# Choice of pressure for a required band gap in CsBr (rock salt)

We need the pressure that brings the band gap of CsBr (rock salt) to 4.506 eV, within 0.020 eV. Runs are made with LDA in CP2K. Runs are possible at 0, 1, 2 and 3 GPa only.

First run, at 0 GPa: 4.370 eV. Run one was made at an extreme setting and came out too low. That leaves settings on one side only. 2 GPa is next, with a result of 4.621 eV.

A linear estimate puts the target near 1.1 GPa. The run at 1 GPa, the nearest available, gives 4.511 eV. This is within the tolerance. The search ends after three runs.